## A target band gap among crystals that contain potassium

Which of 14 crystals that contain potassium has a band gap of 0.93 eV, within 0.20 eV? Calculations with r2SCAN+D3(BJ) in GPAW are run for one candidate at a time. Before these calculations, all structures had been relaxed with PBEsol.

For each candidate the mean atomic mass is known in advance, as listed below.

| candidate | mean atomic mass (u) |
|---|---|
| K2GeF6 (P-3m1) | 29.42 |
| KI (rock salt) | 83.00 |
| K2GaAgCl6 (Fm-3m) | 46.85 |
| KAgCl2 (Cm) | 54.47 |
| K2BrF (P4/mmm) | 44.27 |
| KBr (rock salt) | 59.50 |
| KAg2PS4 (I-42m) | 51.76 |
| K2InAgCl6 (Fm-3m) | 51.36 |
| CsKInAgCl6 (F-43m) | 60.74 |
| K4BrF3 (Pm-3m) | 36.66 |
| CsKGeF6 (P3m1) | 39.85 |
| K4Br3Cl (Pm-3m) | 53.94 |
| K2CdCl2F2 (I4/mmm) | 42.79 |
| KSnAs (P6_3mc) | 77.58 |

For crystals that contain potassium, the band gap has mostly decreased as the mean atomic mass increased in earlier results. The choice of the next candidate follows this pattern.

1. K4BrF3 is calculated first. The result is 5.78 eV.
2. The target lies below this value. The next crystal should have a higher mean atomic mass, and KSnAs, at 77.58 u, is chosen. Its result is 0.81 eV.

This crystal is therefore the one sought, and the search ends.